This entry records a search among 12 crystals that contain nitrogen for one with a mean nearest-neighbour distance of 2.222 Å, to within 0.020 Å. Candidates are calculated one after another using r2SCAN in VASP.

For all candidates, the mean atomic mass is available in advance. The values are as follows.

| candidate | structure | mean atomic mass (u) |
|---|---|---|
| TaNb2VN4 | P3m1 | 59.2 |
| Sc3Si2N3O4 | I-4m2 | 24.8 |
| Hf3Si3N8 | C2 | 52.3 |
| Zn2PbN2 | P-3m1 | 73.2 |
| ZrHfN2 | Pmmn | 74.4 |
| ZrTi3N4 | C2/m | 36.4 |
| Sc3Al2GaN6 | Cm | 28.5 |
| Al3B3SbN5 | Amm2 | 25.4 |
| Nb2RuN3 | P-3m1 | 54.8 |
| Hf3CN2 | C2/m | 95.9 |
| AlIn3N4 | Pc | 53.4 |
| Zr3CN2 | P2_1/m | 52.3 |

For crystals that contain nitrogen, previous results indicate that the mean nearest-neighbour distance is mostly larger when the mean atomic mass is higher. This is used to order the candidates. The search began with Nb2RuN3. Its mean nearest-neighbour distance came out as 2.168 Å. The value lies below the target. The next calculation was for Zn2PbN2, which has a higher mean atomic mass (73.2 u), and the result was 2.218 Å. This identifies the crystal in question, and no further candidates were examined.